We want to know the biaxial strain in its plane at which GaAsTeSe2 (single layer) has a mean nearest-neighbour distance of 2.625 Å, to within 0.001 Å. The runs below were done with PBEsol in VASP. Calculations are available only at the following settings: 0, +1.5, +3 and +4.5 %.

Starting at 0 %, we obtain 2.617 Å.

The value so far is too low. Since stretching a crystal usually moves its atoms apart, the next run moves to +3 %, which gives 2.631 Å.

A straight line through the two latest points meets the target at roughly +1.7 %, so the next run is at the nearest available setting, +1.5 %. It yields 2.626 Å.

Since this is within the tolerance, the search is complete.